### CuAu2Sn3 (R-3c): pressure required for a given lattice parameter c

Task: find the pressure at which the lattice parameter c of CuAu2Sn3 (R-3c) reaches 15.91 Å, within 0.01 Å. Calculations use PBEsol in GPAW. No settings other than 0, 1.5, 3 and 4.5 GPa can be run.

Starting at 0 GPa, the result is 16.05 Å. Status: the value is too high. It is known that pressure usually shortens the lattice parameters. Setting 3 GPa lies on the side this indicates, and its result is 15.91 Å. This is within tolerance of the target, and the search ends.